**Screening films with (110) faces for a crystal with a given ionisation energy**

Using r2SCAN in GPAW, we compute the ionisation energy of 10 films with (110) faces one by one until a candidate reaches 6.9 eV within 0.1 eV.

For each candidate, the band gap is known from earlier calculations, as the following table shows.

```
candidate    crystal structure    film  band gap (eV)
Si2N2O(110)             Cmc2_1  14.2 Å          4.373
InSb(110)          zinc blende   7.0 Å          0.452
TaRhO4(110)             I4_1md   9.5 Å          0.804
AlP(110)           zinc blende   5.8 Å          0.717
SnSe(110)            rock salt  12.6 Å          0.725
Sr2SeS(110)             P4/mmm   6.2 Å          3.130
BaWO4(110)            I4_1/amd  11.3 Å          4.664
ZnO(110)           zinc blende  11.3 Å          1.470
HfSnS4(110)               Imma  10.3 Å          1.429
Mg2Si(110)        antifluorite   9.0 Å          0.761
```

Earlier results for films with (110) faces show that those with a larger band gap mostly have a higher ionisation energy, and this guides the choice of candidates.

Our first calculation, for ZnO(110), gives 6.1 eV.

To bring the value up, we move to Sr2SeS(110), which has a larger band gap (3.130 eV). Its result is 4.8 eV.

Contrary to the rule of thumb, Sr2SeS(110) takes the value further from the target. The band gap evidently does not decide the outcome alone, and the search goes on. To bring the value up, we move to BaWO4(110), which has a larger band gap (4.664 eV). Its result is 7.3 eV.

A linear estimate from the last two results places the target near a band gap of 4.419 eV. The nearest remaining candidate, Si2N2O(110) with 4.373 eV, yields 6.9 eV.

With this result inside the tolerance, the search identifies this crystal and concludes after four runs.